The question is at which biaxial strain in the (0001) plane the density of Sc4AlN5 (R-3m) equals 4.351 g/cm³, to within 0.010 g/cm³. It is answered by r2SCAN calculations carried out in the unnamed code. Runs are available only at the following settings: -1, 0, +1 and +2 %.

At 0 %, the calculated value is 4.275 g/cm³. Because stretching a crystal usually lowers its density, and the value obtained so far is too low, the search moves to -1 %. This run gives 4.345 g/cm³. The result agrees with the target of 4.351 g/cm³ within the tolerance. The search is complete after two runs.